Which of 13 crystals that contain iridium reaches a maximum zone-centre phonon frequency without LO shift of 279 cm⁻¹, within 8 cm⁻¹? Candidates are calculated one after another with PBEsol in the unnamed code.

The mean nearest-neighbour distance of each candidate is known from earlier calculations and is listed below.

| candidate | structure | mean nearest-neighbour distance (Å) |
|---|---|---|
| NbAl5Ir2 | I4/mmm | 2.591 |
| IrO2 | rutile | 1.953 |
| Ta2CuIr | I4/mmm | 2.767 |
| NiIrSi2 | Pmm2 | 2.357 |
| AlCuIrRu | P3m1 | 2.574 |
| CuIr | Pmmn | 2.577 |
| ThInIr | P-62m | 2.879 |
| V7Ir | I4/mmm | 2.538 |
| PtIrW2 | Pmm2 | 2.728 |
| Ti3In3Ir2 | P-62m | 2.732 |
| AlIr7 | I4/mmm | 2.690 |
| AgIrW2 | Pmm2 | 2.753 |
| RhIr3 | P-6m2 | 2.694 |

Earlier results for crystals that contain iridium show that those with a larger mean nearest-neighbour distance mostly have a lower maximum zone-centre phonon frequency without LO shift. This guides the choice of the next candidate.

The search starts with Ta2CuIr: maximum zone-centre phonon frequency without LO shift is 212 cm⁻¹.

The result is below target. Next is AlIr7, with a smaller mean nearest-neighbour distance of 2.690 Å, giving 281 cm⁻¹.

That meets the target within the tolerance. This crystal is the one sought, and the search ends here.